### The electron affinity across films that contain zirconium: a search for one value

Our goal is an electron affinity of 4.95 eV, within 0.10 eV, among 9 films that contain zirconium. We compute the electron affinity of one candidate after another with PBE in GPAW 26.7.0. All structures here are relaxed beforehand with PBEsol.

Previous calculations supply the band gap for all candidates, which the table shows.

| candidate | crystal structure | film | band gap (eV) |
|---|---|---|---|
| ZrHfO4(110) | I4_1/a | 7.1 Å | 3.548 |
| Zr3Hf2O10(001) | – | 8 Å, Hf at the surface | 3.054 |
| ZrSiC2(10-10) | P6_3mc | 14.2 Å | 0.196 |
| ZrTiO4(100) | I-4m2 | 5.8 Å | 2.516 |
| ZrGeO4(010) | Cmmm | 16.7 Å | 1.000 |
| ZrSi3O8(100) | Cmmm | 9.1 Å | 1.888 |
| ZrSe2(100) | Pca2_1 | 6.7 Å | 0.772 |
| Zr4HfO10(101) | I4/m | 8.5 Å | 3.795 |
| Zr3Sn2O10(001) | – | 8 Å, Sn at the surface | 1.531 |

The choice follows a trend seen in earlier results for films that contain zirconium. Those with a larger band gap mostly have a smaller electron affinity.

The first candidate is ZrTiO4(100). It gives 4.15 eV. Too low. A smaller band gap should help, so we try ZrSi3O8(100) (1.888 eV) and get 5.00 eV. So this is the crystal we want. The search takes two runs in total.